Among 9 crystals of two elements, which one reaches an elastic constant C33 of 247.7 GPa, within 10.0 GPa? Calculations with PET-OMat-S in UPET 0.3.1 go through them one at a time.

From previous calculations, the volume per atom of every candidate is known. The table lists them.

```json
[
  {"candidate": "TlPb", "structure": "R-3m", "volume per atom (Å³)": 31.554},
  {"candidate": "SnO2", "structure": "R32", "volume per atom (Å³)": 26.621},
  {"candidate": "Ag2Pb3", "structure": "P-3m1", "volume per atom (Å³)": 27.649},
  {"candidate": "Ga5Mo2", "structure": "P4/mbm", "volume per atom (Å³)": 16.297},
  {"candidate": "TaNi", "structure": "P4/nmm", "volume per atom (Å³)": 14.535},
  {"candidate": "PtAs", "structure": "NiAs type", "volume per atom (Å³)": 18.280},
  {"candidate": "NbB2", "structure": "P6/mmm", "volume per atom (Å³)": 9.349},
  {"candidate": "Ru8W", "structure": "I4/mmm", "volume per atom (Å³)": 14.086},
  {"candidate": "Ta3Al5", "structure": "P4/mmm", "volume per atom (Å³)": 16.471}
]
```

In earlier results for crystals of two elements, a lower elastic constant C33 mostly came with a larger volume per atom, so the volume per atom serves as a guide.

The first candidate is Ag2Pb3, with an elastic constant C33 of 61.1 GPa. Since the value falls short, we turn to PtAs, with a smaller volume per atom of 18.280 Å³. The result is 256.8 GPa. This is the crystal we were looking for, found after two runs.